We want the strain along [100] under uniaxial stress at which Zn4Si2GeSnN8 (P1) has a mean nearest-neighbour distance of 1.8580 Å, to within 0.0006 Å. To find it we run PBE in VASP at several settings. Runs are possible only at -3, -2, -1 and 0 %.

We start at 0 % and get 1.8694 Å. The value so far is too high. Since stretching a crystal usually moves its atoms apart, the next setting to try is -2 %, which gives 1.8616 Å. Drawing a straight line through the last two points puts the target near -2.9 %. So we go to -3 %, which gives 1.8582 Å. This is within the tolerance, and the search is complete after three runs.